So, for CoBiO3 (P4mm), we're looking for the strain along [110] under uniaxial stress where the density comes out at 8.920 g/cm³, within 0.005 g/cm³. Each run is a PBE calculation in VASP. Here the choice is fixed in advance: a run is possible at -4.5, -3, -1.5 and 0 % and at no other setting.

Our first run is at 0 %, and it returns 8.856 g/cm³. With the value too low, and given that stretching a crystal usually lowers its density, the next setting to try is -1.5 %. It gives 8.889 g/cm³. If the change were linear, the target would be at about -2.9 %. Nearest to that is -3 %, and the run there gives 8.919 g/cm³. That is within the tolerance, so we stop.